Finding the right pressure for a chosen mean nearest-neighbour distance in AlGaBN3 (P3m1)

We look for the pressure that gives AlGaBN3 (P3m1) a mean nearest-neighbour distance of 1.721 Å, within 0.001 Å. Each run is a PBE calculation in Quantum ESPRESSO. Runs were possible at a fixed set of settings only. These were 0, 4, 8 and 12 GPa.

The search begins at 0 GPa, with a result of 1.739 Å. The search tries 4 GPa next and gets 1.730 Å. The reason for this choice is simple. The value was too high, and pressure usually brings the atoms closer together. Draw a straight line through the last two points. It reaches the target near 8.0 GPa. At 8 GPa, the nearest option, the result is 1.721 Å. The target is reached, and the search ends after three runs.